We want to know at which strain along [1-100] under uniaxial stress the volume per atom of GaAlN2 (P3m1) comes to 10.896 Å³, give or take 0.010 Å³. The calculations were done with PET-MAD-S 1.6 in UPET. I should say that runs are possible at -2, -1, 0, +1 and +2 % and at nothing in between.

The first run, at +1 %, gave 10.956 Å³.
The value so far is too high. Since stretching a crystal usually gives it more volume, the next setting belongs on the side that corrects this, so I tried 0 %, which gives 10.900 Å³.
This result is close enough to 10.896 Å³, so no further runs are needed. The search took two runs in total.